# How the pressure sets the volume per atom of CaSe (rock salt)

This section asks which pressure gives CaSe (rock salt) a volume per atom of 23.97 Å³, within 0.10 Å³. Each run is a revPBE+D3(BJ) calculation in CP2K. Runs can be carried out at 0, 1.5, 3 and 6 GPa but not in between or beyond these settings.

Our first run is at 0 GPa and gives 25.26 Å³. So far the value is too high. Since pressure lowers the volume per atom, the next run moves to the side that this points to, with 1.5 GPa, and gives 24.58 Å³.

A linear estimate from the last two results puts the target near 2.8 GPa. We therefore run at 3 GPa, the closest available setting, and obtain 23.98 Å³. This is close enough to the target of 23.97 Å³, within the tolerance, and the search ends after three runs.